**Screening crystals that contain rhodium by elastic constant C33**

Which of 12 crystals that contain rhodium has an elastic constant C33 of 258 GPa, within 10 GPa? This is found by calculations with PET-MAD-S 1.6 in UPET, one candidate at a time. Earlier calculations give the following values of formation energy for the candidates.

```
candidate           formation energy (eV/atom)
Rh2IrSn (I4/mmm)                        -0.156
Hf2Rh (I4/mcm)                          -0.615
Al4CuRh (I422)                          -0.435
TiTaAlRh (P4mm)                         -0.453
Rb2LiRhF6 (P-3m1)                       -2.665
Rb2LiRhBr6 (P-3m1)                      -1.524
Al5RhW2 (P4/mmm)                        -0.141
Pt5Rh (P4/mmm)                          -0.024
TiAl2Rh (P3m1)                          -0.423
PtRhIr2 (P4mm)                          -0.014
NbPtRh2 (P4/mmm)                        -0.668
HfRhSi (P-62m)                          -1.106
```

The choice is guided by earlier results for crystals that contain rhodium. In these, a higher formation energy mostly went with a higher elastic constant C33. The first candidate is Pt5Rh. Its elastic constant C33 comes out as 275 GPa. The value is too high. The next candidate, Al5RhW2, has a lower formation energy (-0.141 eV/atom). For it, 296 GPa is obtained. The rule of thumb fails for Al5RhW2. Its result lies further from the target. The formation energy alone is not enough. The search proceeds. To lower the result, TiAl2Rh is taken next, with a lower formation energy of -0.423 eV/atom. It gives 277 GPa. The last two results are joined by a straight line. It meets the target near a formation energy of -0.705 eV/atom. So NbPtRh2 is taken, at -0.668 eV/atom, and gives 389 GPa. The result for NbPtRh2 moved away from the target. This goes against the rule of thumb. So the formation energy is not all that counts. The search is continued. With the result too high, the search turns to a lower formation energy. Rb2LiRhBr6, with -1.524 eV/atom, gives 29 GPa. From a straight line through the last two results, about -0.979 eV/atom is expected for the formation energy. HfRhSi is nearest among those left, with -1.106 eV/atom. It gives 256 GPa. This crystal is accordingly the one looked for, and no further crystals are examined.